## How a crystal with a target mean nearest-neighbour distance is picked out from crystals of space group P-43m

Here it is shown how one of 12 crystals of space group P-43m can be found with a mean nearest-neighbour distance within 0.0400 Å of 2.7251 Å. Each calculation is made with LDA in CP2K and covers a single candidate.

For all candidates, the mean atomic mass is known in advance. It is given in the table below.

| candidate | mean atomic mass (u) |
|---|---|
| Ge5C3 | 50 |
| In4Sb3As | 112 |
| Al4P3N | 27 |
| In3BSb4 | 105 |
| Zn3CdTe4 | 102 |
| AlCuF4 | 28 |
| B4P3N | 19 |
| Al4SbP3 | 40 |
| Ga4P3N | 48 |
| Ge5Sn3 | 90 |
| In4BiSb3 | 129 |
| Zn4SO3 | 43 |

The choice of candidates can be guided by earlier results for crystals of space group P-43m. In those, the mean nearest-neighbour distance was mostly larger when the mean atomic mass was higher. First, Ge5Sn3 is calculated, and a value of 2.5168 Å is found. The result lies below the target. For this reason In4Sb3As is taken next, as its mean atomic mass is higher (112 u). A value of 2.7091 Å is obtained. Since the result is close enough to the target, 2.7251 Å, this crystal is taken as the answer.